The aim is to find, among 15 crystals of space group R-3, one with a lattice parameter a of 5.132 Å to within 0.070 Å. Each candidate is calculated in turn with rigid-ion Morse in LAMMPS 22 Jul 2025.

We start from the mean atomic mass of each candidate, already available and shown below.

\begin{tabular}{lr}
\hline
candidate & mean atomic mass (u) \\
\hline
ZnGeO3 & 37.20 \\
SrTiO3 & 36.70 \\
Ba2Zr7O16 & 46.77 \\
ZnSnO3 & 46.42 \\
Sc4Zr2TiO12 & 31.69 \\
SrSnO3 & 50.87 \\
ZnSiO3 & 28.29 \\
MnSnO3 & 44.33 \\
Sc4ZrTi2O12 & 29.41 \\
TiCoO3 & 30.96 \\
Al2O3 & 20.39 \\
ZrTiZn2O6 & 36.58 \\
ZrCoO3 & 39.63 \\
GeSn3O8 & 46.40 \\
TiNiO3 & 30.91 \\
\hline
\end{tabular}

Among crystals of space group R-3, a higher mean atomic mass has mostly gone with a larger lattice parameter a in earlier results, and the search uses this as a guide.

1. The calculation for GeSn3O8, the first candidate, yields a lattice parameter a of 7.000 Å.
2. To bring the value down, the next candidate has a lower mean atomic mass. This is Al2O3 at 20.39 u, giving 4.793 Å.
3. The value is short of the target, so we pick ZnSiO3, whose mean atomic mass is higher at 28.29 u. The calculation gives 4.796 Å.
4. This is too low, so the next candidate has a higher mean atomic mass: Sc4Zr2TiO12, with 31.69 u. It gives 5.292 Å.
5. A linear estimate from the last two results gives a mean atomic mass of about 30.59 u. The closest remaining candidate is TiNiO3, at 30.91 u, which yields 5.075 Å.

With this, the crystal that was looked for is found.